Screening films with (100) faces that contain oxygen for a target electron affinity

Candidates: 10 films with (100) faces that contain oxygen. Target electron affinity 3.681 eV ± 0.040 eV. One calculation per candidate, PBE, CP2K. Band gap for each candidate, from earlier calculations:

```
candidate,crystal structure,film,band gap (eV)
Nb2O5(100),C2/m,13.0 Å,1.456
AlPO4(100),I-4,10.2 Å,3.820
HfTiO4(100),Pmn2_1,7.8 Å,3.866
YNbO4(100),P2_1,10.4 Å,2.821
ZnSnO3(100),C2/m,18.9 Å,0.525
Zn3SO2(100),Imm2,3.5 Å,2.530
SrTiO3(100),I4/mcm,5.5 Å,3.028
HfSiO4(100),I-4m2,3.7 Å,3.756
MgSiO3(100),C2/m,12.6 Å,4.434
SiGeN2O(100),P2_1,4.8 Å,2.656
```

Among films with (100) faces that contain oxygen, those with a larger band gap have mostly had a smaller electron affinity in earlier results, so the search uses band gap as a guide. Run 1, MgSiO3(100): electron affinity 3.468 eV. This is too low, so the next candidate has a smaller band gap: HfTiO4(100), with 3.866 eV. It gives 3.653 eV. Accepted as the crystal looked for. Total: two runs.